# Choosing the pressure for a set density in K2Te (antifluorite)

Wanted is the pressure at which the density of K2Te (antifluorite) comes to 2.864 g/cm³, give or take 0.030 g/cm³. The answer comes from calculations with revTPSS in VASP 6.6.1. Runs are possible only at 0, 1.5, 3 and 4.5 GPa.

The first run is at 0 GPa and gives 2.441 g/cm³. So far the value is too low. It is known that pressure raises the density. This points to 1.5 GPa as the next setting. The result is 2.680 g/cm³. A linear estimate from the last two runs puts the target at about 2.7 GPa. The closest setting on offer is 3 GPa. It gives 2.869 g/cm³. This matches the target of 2.864 g/cm³ within the tolerance. The search stops here.